AlGa2SbAs2 (Imm2): minimum direct gap controlled by strain along [100] under uniaxial stress

This entry determines the strain along [100] under uniaxial stress at which the minimum direct gap of AlGa2SbAs2 (Imm2) reaches 1.23 eV, within 0.01 eV, using mBJ calculations in VASP. The crystal structures had been relaxed with r2SCAN before these calculations. Of all possible settings, only -2.25, -1.5, -0.75 and 0 % are covered by calculations.

Starting at 0 % yields 1.26 eV.

Too high a value at the very first setting, which lies at one end of the range, leaves settings on one side only. Of these, -0.75 % is tried next and gives 1.22 eV. Here the result is close enough to 1.23 eV to fall within the tolerance, which ends the search.